We look for the strain along [010] under uniaxial stress at which W2MoO9 (Cmmm) has a density of 5.43 g/cm³, within 0.01 g/cm³, using PBE in SIESTA 5.4.2. Keep in mind that runs can be done only at -2, -1, 0, +1 and +2 %.

At -2 %, the first result is 5.55 g/cm³. Our value is too high. It is known that stretching a crystal usually lowers its density. Following that, we try 0 % and obtain 5.47 g/cm³. From the last two runs, a linear estimate places the target at about +1.0 %. At +1 %, the nearest available setting, we obtain 5.43 g/cm³. The result lies within the tolerance, and the search is done after three runs.